The target was a gap between filled and empty levels of 4.0 eV, within 0.1 eV, among 8 hafnium-doped crystals. Calculations used PBEsol in VASP 6.6.1, one candidate at a time.

Values of distance to the site's neighbours for all candidates were available from earlier calculations and are tabulated below.

<table>
<tr><th>candidate</th><th>crystal structure</th><th>defect</th><th>mean distance to neighbours (Å)</th></tr>
<tr><td>Mg2TiGeO6</td><td>R3</td><td>Hf-doped, cell of 40 atoms</td><td>2.07</td></tr>
<tr><td>Zr3SiO8</td><td>P-43m</td><td>Hf-doped, cell of 48 atoms</td><td>1.98</td></tr>
<tr><td>NbPO5</td><td>P4/nmm</td><td>Hf-doped, cell of 28 atoms</td><td>2.02</td></tr>
<tr><td>YN</td><td>rock salt</td><td>Hf-doped, cell of 32 atoms</td><td>2.29</td></tr>
<tr><td>Sc2SO2</td><td>P6_3/mmc</td><td>Hf-doped, cell of 30 atoms</td><td>2.07</td></tr>
<tr><td>Y2AlGaO6</td><td>R3</td><td>Hf-doped, cell of 40 atoms</td><td>2.17</td></tr>
<tr><td>ZrTi3O8</td><td>Pm</td><td>Hf-doped, cell of 24 atoms</td><td>2.00</td></tr>
<tr><td>YAlO3</td><td>R32</td><td>Hf-doped, cell of 40 atoms</td><td>2.13</td></tr>
</table>

For hafnium-doped crystals, earlier results indicated that the gap between filled and empty levels was mostly smaller when the distance to the site's neighbours was larger. Candidates were picked on that basis.

1. Candidate 1, Hf-doped Mg2TiGeO6, gave a gap between filled and empty levels of 3.3 eV.
2. Too low. A smaller distance to the site's neighbours was sought, and Hf-doped NbPO5, at 2.02 Å, gave 0.0 eV.
3. Against expectation, Hf-doped NbPO5 moved the result away from the target, showing that the distance to the site's neighbours did not account for everything. The search continued. Since the value fell short of the target, Hf-doped Zr3SiO8 was chosen for its smaller distance to the site's neighbours of 1.98 Å. Its result was 4.0 eV.

It matched 4.0 eV within the tolerance, which identified it as the crystal looked for. The search took three runs.